The goal is a crystal with a maximum zone-centre phonon frequency without LO shift of 328 cm⁻¹, within 10 cm⁻¹. The candidates are 12 crystals that contain titanium. We compute them one after another with MACE-MPA-0 in MACE.

Known values of the mean nearest-neighbour distance, from earlier calculations, are listed for each candidate in the table.

```
candidate,structure,mean nearest-neighbour distance (Å)
ZrTiMoSi6,P2,2.56
BaTiO3,cubic perovskite,2.18
Zr2HfTiSe8,P-4m2,2.65
CaTiO3,cubic perovskite,2.11
TiNb3Co8,P-4m2,2.51
Ti3WSi4,Pmmm,2.56
Ti2TaSi4Ge2,C222,2.55
TiVGe,P-62m,2.57
CaZrTiPbO6,P4mm,2.06
Zr3HfTi2N6,Amm2,2.20
Hf2TiC2N,P-3m1,2.25
HfTiVN3,I4mm,2.07
```

Previous results on crystals that contain titanium indicate that the maximum zone-centre phonon frequency without LO shift is mostly lower where the mean nearest-neighbour distance is larger. The search relies on this trend. We start with Ti3WSi4, which gives 378 cm⁻¹. The value lies above the target, so we move to a larger mean nearest-neighbour distance. Zr2HfTiSe8 has 2.65 Å and gives 215 cm⁻¹. Fitting a straight line to the last two results gives a mean nearest-neighbour distance of about 2.59 Å. Of the candidates left, TiVGe lies closest with 2.57 Å. The calculation returns 328 cm⁻¹. With this result inside the tolerance, the search identifies this crystal and stops.